Finding the biaxial strain in the (100) plane that gives ZrO2 (Pca2_1) the right static permittivity

The aim here is to find the biaxial strain in the (100) plane at which the static permittivity of ZrO2 (Pca2_1) reaches 29.07, within 0.40. Calculations with PBE in the unnamed plane-wave code provide the answer. Runs are available at 0, +1, +2 and +3 % and at no other settings.

The first run, at +2 %, gives 33.41. That is too high, but a single run does not reveal which way to go, so a second run follows at 0 %. It gives 28.97. With 28.97 at 0 %, the target is met, and the search ends after two runs. Interpolation suggests that precisely 29.07 corresponds to a setting of about +0.05 %.